We looked for the biaxial strain in the plane normal to [001] at which the volume per atom of Ir (fcc) comes to 13.76 Å³, give or take 0.03 Å³. All runs were done with LDA in the unnamed plane-wave code. The available runs cover -3, -2.5, -2, -1.5, -1, -0.5, 0, +1, +2.5 and +3 %, and nothing in between or beyond.

At 0 %, the first result is 13.85 Å³. So far the result is too high. We know that stretching a crystal usually gives it more volume, so the search moves to −1 %. That run gives 13.68 Å³.

Going by a straight line through the last two runs, the target should be at about −0.53 %. Running at the nearest setting, −0.5 %, gives 13.76 Å³. That is within the tolerance, so the search stops here.